Locating a wanted defect formation energy among carbon interstitials in crystals that contain boron

The search covers 10 carbon interstitials in crystals that contain boron and seeks a defect formation energy of 5.6 eV, within 0.2 eV, using r2SCAN in VASP for one candidate after another.

Earlier calculations provide the maximum shift of a host atom of every candidate. The table shows these values.

```
candidate  crystal structure                            defect  max. shift of a host atom (Å)
YB6                    Pm-3m  C interstitial, cell of 29 atoms                            0.4
RuB2                    Pmmn  C interstitial, cell of 25 atoms                            0.3
VB2                   P6/mmm  C interstitial, cell of 25 atoms                            0.2
YSc3B8                P6/mmm  C interstitial, cell of 25 atoms                            0.4
Hf4BC3                 Pm-3m  C interstitial, cell of 33 atoms                            2.2
NbB2                  P6/mmm  C interstitial, cell of 25 atoms                            0.2
TiB2                  P6/mmm  C interstitial, cell of 25 atoms                            0.1
RuReB4                 P-6m2  C interstitial, cell of 25 atoms                            0.9
MoB2                  P6/mmm  C interstitial, cell of 25 atoms                            0.4
TiNbB4                P6/mmm  C interstitial, cell of 25 atoms                            0.2
```

Earlier results for carbon interstitials in crystals that contain boron show that those with a larger maximum shift of a host atom mostly have a lower defect formation energy. This guides the choice of candidates.

The search starts with the C interstitial in TiNbB4, whose defect formation energy comes out at 6.1 eV.

The result exceeds the target. The search moves to a larger maximum shift of a host atom and takes the C interstitial in YB6 (0.4 Å), which gives 3.4 eV.

That is too low, so the next candidate has a smaller maximum shift of a host atom: the C interstitial in RuB2, with a maximum shift of a host atom of 0.3 Å. It gives 5.5 eV.

The crystal therefore fits the target, which ends the search.